**Strain along [0001] under uniaxial stress required for a target minimum direct gap in Zn3Cd2Se2S3 (R3m)**

At which strain along [0001] under uniaxial stress does the minimum direct gap of Zn3Cd2Se2S3 (R3m) come to 2.44 eV, within 0.01 eV? Calculations with r2SCANh in VASP 6.6.1 are used to answer this. Before the present calculations, each structure was relaxed with r2SCAN. The available settings are limited to -3, -1.5, 0, +1.5 and +3 %.

At 0 %, the first calculation gives 2.34 eV. The value is too low. A single run gives no direction, so a second run follows at +1.5 %, giving 2.25 eV. From a straight line through the two latest points, the target lies at about −1.7 %. At −1.5 %, the nearest setting, the result is 2.42 eV. Moving further in the same direction to −3 % gives 2.44 eV. The value falls inside the tolerance, which ends the search.

The table below lists all runs described above in the order they were performed.

| strain (%) | minimum direct gap (eV) |
|---|---|
| 0 | 2.34 |
| 1.5 | 2.25 |
| −1.5 | 2.42 |
| −3 | 2.44 |